Calculations with PBEsol in VASP 6.6.1 are run on one candidate at a time to find which of 10 crystals that contain germanium has a formation energy of -2.32 eV/atom, within 0.09 eV/atom.

For each candidate, the volume per atom is already available from earlier calculations and is collected in the table that follows.

```
candidate          volume per atom (Å³)
Li2AgGe (Heusler)                  14.5
NiPt3Si3Ge (Pm)                    14.5
SiGe (C2/c)                        21.3
SiGe (Pm)                          21.3
ScTaGe2O6 (Amm2)                   13.2
TiWSi2Ge2 (P4mm)                   14.4
TaPt4Ge (P-6m2)                    15.7
Si3Ge3Sn2 (R3m)                    24.4
SiGe2Pb (R3m)                      26.0
SiGeO4 (Cm)                        18.6
```

The choice of candidates followed a trend seen in earlier results for crystals that contain germanium, where a larger volume per atom mostly comes with a higher formation energy.

Calculating SiGe (Pm) first yields a formation energy of 0.01 eV/atom. Being above the target, this calls for a smaller volume per atom. The next candidate is therefore ScTaGe2O6, whose volume per atom of 13.2 Å³ leads to -2.35 eV/atom. That result matches the target of -2.32 eV/atom, so this crystal is the one that was sought.